For AlB5N6 (P-62m), I need the biaxial strain in the (0001) plane that brings the band gap to 3.047 eV, within 0.020 eV. The runs use PBE+D3(BJ) in VASP 6.6.1. Only 0, +1.5, +3 and +4.5 % can be computed, so I stay with those.

At +4.5 % the result is 2.932 eV. Since the first run sat at an extreme setting and gave too low a value, only one direction is left to search. The next run used +1.5 %. It gave 3.179 eV. A linear estimate gives about +3.1 %. I take +3 %, the nearest setting, and get 3.056 eV. This result is within the tolerance, so no further runs are needed.